Finding the biaxial strain in the (001) plane that gives MgF2 (rutile) a wanted volume per atom

Using r2SCAN+D3(BJ) in the unnamed plane-wave code, the volume per atom of MgF2 (rutile) is calculated at several values of the biaxial strain in the (001) plane until it comes to 10.39 Å³, within 0.03 Å³. Only the following settings can be run: -3.6, -2.4, -1.2 and 0 %.

Run 1 is at 0 %. It gives 10.73 Å³.

Current value: too high. Because stretching a crystal usually gives it more volume, the search moves toward -1.2 %. Result: 10.56 Å³.

From the last two results, a straight line meets the target at roughly -2.4 %. The run at -2.4 %, the closest available, gives 10.39 Å³.

The result falls within the tolerance. No further runs are needed.